### Matching a wanted substitution energy among silver-doped crystals

We look among 11 silver-doped crystals for a substitution energy of 1.767 eV, within 0.300 eV. The substitution energy is computed for a single candidate at a time, using r2SCAN in the unnamed code. Past calculations have worked out the distance to the site's neighbours for each of these crystals. The table below collects them.

| candidate | crystal structure | defect | mean distance to neighbours (Å) |
|---|---|---|---|
| Al2O3 | R-3c | Ag-doped, cell of 70 atoms | 2.103 |
| Ta2Si | I4/mcm | Ag-doped, cell of 24 atoms | 3.028 |
| CaSO4 | Cmcm | Ag-doped, cell of 48 atoms | 2.500 |
| Nb3Au2 | I4/mmm | Ag-doped, cell of 25 atoms | 3.036 |
| MgZn5O6 | P3m1 | Ag-doped, cell of 36 atoms | 2.229 |
| In2S3 | R-3c | Ag-doped, cell of 40 atoms | 2.609 |
| CoNi3Si8 | Cmmm | Ag-doped, cell of 24 atoms | 2.491 |
| LuInAu2 | Heusler | Ag-doped, cell of 32 atoms | 3.006 |
| ZrWMo2Si4 | Pmm2 | Ag-doped, cell of 32 atoms | 2.583 |
| MgGeO3 | R-3 | Ag-doped, cell of 40 atoms | 2.238 |
| MnGa2Se4 | I-4 | Ag-doped, cell of 35 atoms | 2.614 |

The choice follows a trend seen in earlier results for silver-doped crystals. In these crystals, the substitution energy mostly falls as the distance to the site's neighbours rises. A larger distance to the site's neighbours usually means a lower substitution energy.

We start with Ag-doped Al2O3. The result is 9.976 eV. Too high. Ag-doped LuInAu2 has a larger distance to the site's neighbours, namely 3.006 Å, so it comes next. It gives 0.635 eV. The result is below the target. We turn to a crystal with a smaller distance to the site's neighbours: Ag-doped MnGa2Se4, at 2.614 Å. Its result is 2.192 eV. The search ends here without a match. Going by the results so far and the rule behind the search, the wanted crystal should have a distance to the site's neighbours between 2.614 Å and 3.006 Å. None of the untried candidates falls in that range. The closest result came from Ag-doped MnGa2Se4, at 2.192 eV.